Suppose we want the volume per atom of LiMg (WC type) to be 20.666 Å³, within 0.020 Å³. At which biaxial strain in the (10-10) plane does this happen? We find out through calculations with MEAM, run in LAMMPS 22 Jul 2025. Only -1.5, -0.75, 0 and +0.75 % are available as settings for the runs, and any answer must be chosen from among them.

A first run at 0 % gives us 21.009 Å³. Because the current value is too high, we need to push it the other way. Here a basic physical fact helps: stretching a crystal usually gives it more volume. Following it, we choose -1.5 % and obtain 20.658 Å³. That result is close enough to the target, 20.666 Å³, and the search ends after two runs.